The density of Co3Ni4Cu3 (P3m1) is to be brought to 8.81 g/cm³, within 0.03 g/cm³, by choosing the biaxial strain in the (0001) plane. Calculations use MACE-MPA-0 in MACE 0.3.16. Only the settings -2, -1, 0, +1 and +2 % are available for calculation.

A first calculation at 0 % gives 8.94 g/cm³. The last result was too high. The relevant physical fact is that stretching a crystal usually lowers its density. Accordingly, +1 % was chosen next. This run gave 8.81 g/cm³. The target is met at +1 %, with 8.81 g/cm³. In total, two runs were made.